## Tuning the volume per atom of MnS (NiAs type) by pressure

Calculations with PBE in VASP 6.6.1 were used to determine at which pressure the volume per atom of MnS (NiAs type) came to 12.35 Å³, within 0.20 Å³. Only the settings 0, 5, 10, 15 and 20 GPa were available for the runs.

The first run, at 20 GPa, gave 11.85 Å³.

The value so far was too low. Since pressure lowers the volume per atom, the next run used 15 GPa, which gave 12.25 Å³.

This was within the tolerance, and the search ended there.